# Search over biaxial strain in the (110) plane for a target in-plane stress in V3Co (Pm-3n)

For V3Co (Pm-3n), the biaxial strain in the (110) plane was sought at which the in-plane stress equalled -5.8 GPa to within 0.5 GPa. All runs used MEAM in LAMMPS 22 Jul 2025. No runs could be made outside the settings -2, -1, +1 and +2 %.

The search started at +1 %, which gave 2.7 GPa. Because more stretching needs more tensile stress, and because the value so far was too high, the search continued with -1 %. This run gave -2.8 GPa.

A straight-line estimate through the last two results gave roughly -2.1 %. Rounded to the nearest available setting, -2 %, this yielded -5.5 GPa. At -2 %, the value of -5.5 GPa was within tolerance, and the search ended after three runs.